At which pressure does the bulk modulus of InTlSe2 (I4/mcm) come to 46 GPa, within 2 GPa? We determine this with PBEsol in VASP. The available settings are 0, 1.5, 3, 4.5 and 6 GPa, and no others.

Our first run uses 1.5 GPa and returns 38 GPa. The result falls short of the target, but one run alone does not indicate the direction. A second run at 4.5 GPa gives 53 GPa. A linear estimate from the last two runs places the target near 3.1 GPa. We run at 3 GPa, the closest setting available, and obtain 46 GPa. This lies within the tolerance of the target, so the search ends.